# Picking out one of the crystals of three elements by its minimum direct gap

So here's the problem: of 12 crystals of three elements, which one has a minimum direct gap of 2.169 eV, to within 0.200 eV? We'll compute the minimum direct gap one candidate at a time, with r2SCAN+rVV10 in the unnamed code. The table below lists the volume per atom for every candidate, taken from earlier calculations.

| candidate | volume per atom (Å³) |
|---|---|
| MgZnO2 (R3m) | 11.7 |
| Al3As2P (Imm2) | 21.9 |
| LuNbO4 (C2/m) | 14.7 |
| GeSeS (P3m1) | 21.4 |
| W4Te5S3 (Cm) | 23.0 |
| B6AsN5 (R32) | 10.6 |
| ScAgS2 (P3m1) | 20.6 |
| Ca4Bi2O (I4/mmm) | 26.1 |
| ZrHf3S8 (P-3m1) | 22.5 |
| MgGeO3 (R-3) | 9.6 |
| La2Si2O7 (Fd-3m) | 11.3 |
| Zr3HfSe8 (P-3m1) | 25.5 |

Among crystals of three elements, a larger volume per atom has mostly gone with a smaller minimum direct gap in earlier results, so we can use the volume per atom as a guide. We start with Ca4Bi2O, and its minimum direct gap comes out at 1.444 eV. Since that's too low, we look for a smaller volume per atom. For W4Te5S3 the volume per atom is 23.0 Å³, and the result is 1.159 eV. The rule of thumb doesn't hold for W4Te5S3: the result got further from the target, so other things matter besides the volume per atom. We're under the target, so the next candidate should have a smaller volume per atom. ScAgS2 has 20.6 Å³, and it comes out at 2.250 eV. The result for ScAgS2 is 2.250 eV, which meets the target after three runs altogether.